We look for an elastic constant C33 of 151.41 GPa, within 10.00 GPa, among 16 crystals of four elements. One crystal is calculated at a time. The method is PET-OMAD-S+D3(BJ), and the program is UPET. Earlier calculations give the formation energy for every candidate. They are listed here.

```
candidate            formation energy (eV/atom)
Sc2AlInN4 (P3m1)                        -1.2573
Sc2AlGaN4 (P3m1)                        -1.4175
Al2InSbAs2 (I-4m2)                      -0.1558
ZnCd2HgS4 (P3m1)                        -0.5842
AlAgSi2N4 (I-4)                         -0.9683
Al2GaSbAs2 (I-4m2)                      -0.1941
NaVSeS (P-6m2)                          -1.0865
Zn2BeSeS2 (I-4m2)                       -0.8413
KMgScN2 (P-4m2)                         -0.9497
BiSbTe2S (R3m)                          -0.2788
Al2GaSb2As (I-4m2)                      -0.1282
Ca3Ag3Sb2As (P-62m)                     -0.7651
Y2ScGaN4 (R3m)                          -1.5611
W2Mo2TeS7 (P3m1)                        -0.9271
BiSbTeSe2 (R3m)                         -0.2379
Mg4AsBr3Cl2 (P-62m)                     -1.3980
```

Among crystals of four elements, a higher formation energy usually goes with a lower elastic constant C33. The search uses this to pick the next candidate. Candidate one is BiSbTeSe2. Its calculated elastic constant C33 is 63.44 GPa. The result is below the target. The next candidate should have a lower formation energy. That is Ca3Ag3Sb2As, at -0.7651 eV/atom, which gives 106.60 GPa. The last two results, joined by a straight line, suggest a formation energy of about -1.3125 eV/atom. Sc2AlInN4 is nearest among those left, at -1.2573 eV/atom. It gives 143.85 GPa. This crystal reaches 151.41 GPa within the tolerance. The search stops here.